A search of crystals that contain copper for a given effective electron mass

Which of 11 crystals that contain copper has an effective electron mass of 0.4 mₑ, within 0.1 mₑ? The effective electron mass is calculated with PBEsol in VASP, one candidate at a time.

For each candidate, the minimum direct gap is known from earlier calculations. The table shows these values.

```
candidate           minimum direct gap (eV)
LaCuO2 (P6_3/mmc)                       2.4
Cu4NCl (P-43m)                          0.9
Al3Cu2AgO6 (C2/m)                       2.2
Y2CuAgO4 (P-6m2)                        2.4
GaCuW2O8 (P2)                           0.6
AlCuSeS (Pmm2)                          1.0
AlGa3Cu4O8 (P-3m1)                      1.8
Ga3CuP2Se2 (P-4m2)                      0.4
AlCd2CuTe4 (I-42m)                      0.8
AlInCu2Te4 (I-4)                        0.5
GaCuO2 (P6_3/mmc)                       1.6
```

Earlier work on crystals that contain copper links minimum direct gap to effective electron mass. A larger minimum direct gap mostly comes with a larger effective electron mass. The choice of candidates follows this.

First comes Y2CuAgO4. The calculated effective electron mass is 0.8 mₑ. This is too high. The next candidate should have a smaller minimum direct gap. AlGa3Cu4O8, at 1.8 eV, gives 0.6 mₑ. A straight line through the last two results puts the target at a minimum direct gap of about 1.2 eV. Of the remaining candidates, AlCuSeS comes nearest, at 1.0 eV. It gives 0.2 mₑ. The last two results, joined by a straight line, suggest a minimum direct gap of about 1.4 eV. Next is GaCuO2, whose minimum direct gap of 1.6 eV comes nearest. It gives 0.5 mₑ. This is within the tolerance. The search is complete.